This part of the data set looks for a crystal among 9 silver-doped crystals that contain platinum whose change in volume per atom is 0.52 %, to within 0.04 %. Candidates are calculated one after the other with PBE in the unnamed code. Earlier calculations give the distance to the site's neighbours of each candidate, and these values are listed in the following table.

| candidate | crystal structure | defect | mean distance to neighbours (Å) |
|---|---|---|---|
| FeNi6Pt | P4/mmm | Ag-doped, cell of 32 atoms | 2.611 |
| GaHg2PtPb2 | R-3m | Ag-doped, cell of 24 atoms | 3.021 |
| LuScPt2Bi2 | R3m | Ag-doped, cell of 24 atoms | 2.934 |
| Al2CoPt | P4/mmm | Ag-doped, cell of 32 atoms | 2.820 |
| Al3CuPt | P3m1 | Ag-doped, +2% biaxial strain in the (0001) plane, cell of 45 atoms | 2.746 |
| TiPt | Pmma | Ag-doped, cell of 32 atoms | 2.855 |
| PtIrMo6 | Pm-3 | Ag-doped, cell of 32 atoms | 2.811 |
| Au3Pt5 | I4/mmm | Ag-doped, cell of 32 atoms | 2.847 |
| PtRu5 | P-6m2 | Ag-doped, +1.5% biaxial strain in the (0001) plane, cell of 24 atoms | 2.754 |

For silver-doped crystals that contain platinum, earlier results show that the distance to the site's neighbours and the change in volume per atom mostly rise together, with a larger distance to the site's neighbours usually meaning a larger change in volume per atom. This pattern guided which candidates were tried.

For Ag-doped FeNi6Pt, the first crystal tried, the result is 0.34 %.

Being below the target, this calls for a larger distance to the site's neighbours. The next candidate is therefore Ag-doped Al3CuPt, whose distance to the site's neighbours of 2.746 Å leads to 0.22 %.

The result for Ag-doped Al3CuPt moved away from the target, against the rule of thumb, which shows that the distance to the site's neighbours is not all that matters. The search continues from here. Being below the target, this calls for a larger distance to the site's neighbours. The next candidate is therefore Ag-doped PtIrMo6, whose distance to the site's neighbours of 2.811 Å leads to 0.25 %.

To bring the value up, the search turns to Ag-doped TiPt, which has a larger distance to the site's neighbours of 2.855 Å. Its result is 0.51 %.

This crystal is the one that was looked for, and the search stopped here.